**Search for a target bulk modulus among crystals that contain platinum**

Among 16 crystals that contain platinum, one is sought whose bulk modulus equals 224.9 GPa within 4.0 GPa. Each candidate is calculated in turn with MEAM in LAMMPS 22 Jul 2025. Earlier calculations give the mean nearest-neighbour distance of each candidate, as listed in the following table.

```
candidate           mean nearest-neighbour distance (Å)
Ni3Pt (Cu3Au type)                                2.567
CoPt7 (Fm-3m)                                     2.750
Cu3Pt2 (R-3m)                                     2.597
CoPt (Pmma)                                       2.660
V8Pt (I4/mmm)                                     2.618
Ni6Pt (C2/m)                                      2.490
AlPt (R-3m)                                       2.594
Ni5Pt (C2/m)                                      2.504
Cu5Pt (Cmmm)                                      2.567
Cu6Pt (C2/m)                                      2.550
Ni4Pt3 (C2/m)                                     2.550
Cu5Pt (C2/m)                                      2.564
Ni5Pt (P2/m)                                      2.507
NiPt3 (Cu3Au type)                                2.710
NiPt (P4/mmm)                                     2.622
AlPt (P2_13)                                      2.563
```

For crystals that contain platinum, earlier results show a general trend: where the mean nearest-neighbour distance is larger, the bulk modulus is mostly higher. This trend guides the choice.

1. For the first candidate, Ni6Pt, the calculated bulk modulus is 197.8 GPa.
2. Since the result is below the target, a crystal with a larger mean nearest-neighbour distance is chosen next. This is Cu6Pt, whose mean nearest-neighbour distance is 2.550 Å, and its result is 153.5 GPa.
3. Here the rule of thumb fails: Cu6Pt moves the result away from the target. The mean nearest-neighbour distance alone cannot predict the outcome, so the search proceeds. Since the result is below the target, a crystal with a larger mean nearest-neighbour distance is chosen next. This is NiPt3, whose mean nearest-neighbour distance is 2.710 Å, and its result is 263.0 GPa.
4. A straight line fitted to the previous two results reaches the target at a mean nearest-neighbour distance of about 2.654 Å. Of those not yet calculated, CoPt (2.660 Å) comes nearest and yields 224.7 GPa.

That result is within the tolerance, so this is the crystal that was sought.